Finding the biaxial strain in the (010) plane that gives Y3BiSe2O4 (Amm2) the wanted mean nearest-neighbour distance

This memo records a search for the biaxial strain in the (010) plane at which Y3BiSe2O4 (Amm2) reaches a mean nearest-neighbour distance of 2.4317 Å, give or take 0.0008 Å. All runs use PET-MAD-S 1.6 in UPET. My runs are limited to -1, -0.5, 0, +0.5 and +1 %.

At 0 % the result is 2.4355 Å. The value so far is too high. Since stretching a crystal usually moves its atoms apart, I moved to -1 %, which gave 2.4257 Å.

A linear estimate from the last two points puts the target near -0.39 %. I ran the closest setting, -0.5 %, and got 2.4315 Å. The result is within tolerance of the target, so no further runs are needed. Total: three runs.